Finding a crystal with the wanted volume per atom among crystals of four elements

I looked for a crystal among 10 crystals of four elements with a volume per atom of 9.610 Å³, give or take 0.600 Å³. Each candidate was calculated in turn with SevenNet-l3i5 in SevenNet 0.13.0. The candidates, with their known mean atomic mass:

```
candidate           mean atomic mass (u)
Y2ScAlN4 (P2/m)                    38.22
Ba3ZrSn2O9 (P-3m1)                 58.98
MgZn2CdO4 (Cm)                     41.43
Ba4Co2P3Cl3 (C2/m)                 72.20
HfTiSbP (P6_3mc)                   94.77
CsAlSiO4 (Pnc2)                    36.00
HfTiNb2O8 (Pmm2)                   45.01
YTiAl2O6 (I-42m)                   28.67
BaCu3Ru4O12 (Im-3)                 46.21
TiSn3Se4S4 (C2/m)                  70.68
```

Among crystals of four elements, a higher mean atomic mass has mostly gone with a larger volume per atom in earlier results, so I let that guide which candidate to try.

The first candidate is Ba3ZrSn2O9, and its volume per atom comes out as 14.892 Å³. Too high. I moved to MgZn2CdO4, whose mean atomic mass is lower at 41.43 u, and got 13.446 Å³. Since the result is above the target, I picked YTiAl2O6, with a lower mean atomic mass of 28.67 u. Its result is 9.775 Å³. That is close enough to 9.610 Å³, so the search ends with this crystal.